### Finding the pressure that gives SrCaRu2O6 (P4/mmm) the mean nearest-neighbour distance we want

For SrCaRu2O6 (P4/mmm), we look for the pressure that brings the mean nearest-neighbour distance to 2.0860 Å, within 0.0020 Å. Each run uses PBEsol in the unnamed plane-wave code. Here the calculations cover 0, 4, 8 and 12 GPa and no other settings.

At 0 GPa, our first calculation gives 2.0990 Å. Right now we are too high. Here the physics helps: pressure usually brings the atoms closer together. That points us to 4 GPa, which gives 2.0852 Å. We are within the tolerance now, so we can stop. In total it takes two runs.